**Tuning the lattice parameter a of Au (fcc) by share of Au replaced by Rh**

We ask at which share of Au replaced by Rh the lattice parameter a of Au (fcc) reaches 3.90 Å, within 0.02 Å, and answer with LDA calculations in SIESTA. Runs are available at 0, 25, 50, 75 and 100 % and at no other setting.

We start at 25 % and obtain 3.98 Å. This is too high, and one run does not show which way to go, so we try 50 % next. It gives 3.91 Å. The value is close enough to the target, so the search concludes after two runs.